Which of the crystals that contain magnesium has the wanted band gap?

We have 9 crystals that contain magnesium and want one with a band gap of 2.016 eV, within 0.100 eV. The band gap is calculated for one candidate at a time, with PBEsol using the unnamed plane-wave code. The table below lists the formation energy of each candidate, taken from earlier calculations.

| candidate | structure | formation energy (eV/atom) |
|---|---|---|
| Mg3Te2Se | P3m1 | -0.93 |
| MgZnAg | Cmcm | 0.00 |
| MgInAsSe | R3m | -0.65 |
| Mg2BrCl3 | P-6m2 | -1.64 |
| MgAg2SiSe4 | I-42m | -0.47 |
| Mg2ZnCdO4 | P4/mmm | -1.89 |
| Mg2SnTe3 | Immm | -0.63 |
| MgAg | CsCl type | -0.25 |
| Mg2HfGeO6 | R3 | -2.67 |

Since earlier results for crystals that contain magnesium show that a higher formation energy mostly goes with a smaller band gap, we can use the formation energy to guide the choice.

1. The first candidate is Mg2HfGeO6, with a band gap of 3.977 eV.
2. Too high. Mg2BrCl3, with a higher formation energy of -1.64 eV/atom, comes next. It yields 2.850 eV.
3. Joining the last two results with a straight line points to a formation energy near -0.88 eV/atom. The closest remaining candidate is Mg3Te2Se, at -0.93 eV/atom, which yields 1.762 eV.

After three runs, it is worth taking stock. The rule behind the search, together with the values computed so far, places the wanted formation energy between -1.64 eV/atom and -0.93 eV/atom. None of the candidates left to try has a value in that interval, so the search stops at this point. Of the crystals computed, Mg3Te2Se came closest, at 1.762 eV.